My goal was a minimum direct gap of 0.930 eV for W3MoTe2Se6 (Pm), within 0.008 eV, by adjusting the biaxial strain in the (001) plane. I did the calculations in CP2K 2026.2 at the PBE level. I should mention that the geometries were relaxed beforehand with PBE+D3(BJ). The settings available to me are -2.4, -1.6, -0.8 and 0 %, and nothing in between.

Starting at −1.6 %, I got a value of 0.877 eV.

Since the value was too low and one run says nothing about the direction, I checked −0.8 % too and found 0.912 eV.

The direction was right but the step too small, so the next run was at 0 %, which gave 0.954 eV.

I ended without a setting that works. −0.8 % and 0 % are adjacent settings whose results bracket 0.930 eV, yet both miss the tolerance. −0.8 % comes closest at 0.912 eV, and interpolating linearly puts the target near −0.46 %.